The task: find the strain along [010] under uniaxial stress at which HfO2 (P2_1/c) has a density of 10.003 g/cm³, within 0.005 g/cm³. We calculate with PBE in VASP. We treat the settings as a discrete list: -2, -1, 0, +1 and +2 %. A run at any value outside this list is not possible.

The first run, at 0 %, gives 9.984 g/cm³.

So far the result is too low. We know that stretching a crystal usually lowers its density. This points us to -1 %, and the run there gives 10.006 g/cm³.

This hits the target. The answer is -1 %, with 10.006 g/cm³.

For exactly 10.003 g/cm³, interpolation between the runs suggests about -0.86 %.